This section searches for the pressure at which KCl (rock salt) has a volume per atom of 28.11 Å³, within 0.20 Å³. The runs use r2SCAN in VASP 6.6.1. Results are available for 0, 1, 2, 3 and 4 GPa, and nowhere in between.

At 0 GPa, the starting run gives 31.09 Å³. It is known that pressure lowers the volume per atom. With the current value too high, the next setting is 2 GPa, and it gives 28.60 Å³.

That step moved in the right direction without reaching the target. A run at 3 GPa, further on, gives 27.70 Å³. The search ends without a match. Results for the neighbouring settings 2 GPa and 3 GPa enclose the target of 28.11 Å³, yet both fall outside the tolerance. Of the two, 3 GPa comes closest, at 27.70 Å³. Linear interpolation places the target at about 2.5 GPa.